The ionisation energy of SiGe (zinc blende) depends on the thickness of a hydrogen-capped film with (110) faces. We look for the setting that gives 5.09 eV, within 0.03 eV. Each run uses LDA in the unnamed code. We can run the calculation only at 3.9, 7.9, 11.8 and 15.7 Å.

The first run, at 11.8 Å, gives 4.55 eV. The value is too low. One run does not show which way to go, so we try 3.9 Å. It gives 5.09 eV. This lies within the tolerance of the target, so the search ends.